At what thickness of a film with (11-20) faces does the electron affinity of ZnHg2SeS2 (P3m1) reach 4.469 eV, to within 0.030 eV? We answer this with calculations using r2SCAN+D3(BJ)-ATM in the unnamed plane-wave code. Before these calculations, the structures were relaxed with PBE, a different method. In this exercise the calculations can be carried out only at the settings 4.2, 6.2, 8.3 and 10.4 Å, so the answer must be chosen from among these values.

A first calculation at 8.3 Å yields 4.642 eV. That lies too high, but with only one result we cannot yet tell which way to move. A second run at 4.2 Å gives 4.140 eV.

Since the target falls between the values at 4.2 Å and 8.3 Å, we try 6.2 Å, a setting in between, and obtain 4.484 eV. The result is within the tolerance of the target, so we stop here, having made three runs.

The following table brings the runs together in the order in which they were made, so the steps of the exercise can be followed at a glance.

| thickness (Å) | electron affinity (eV) |
|---|---|
| 8.3 | 4.642 |
| 4.2 | 4.140 |
| 6.2 | 4.484 |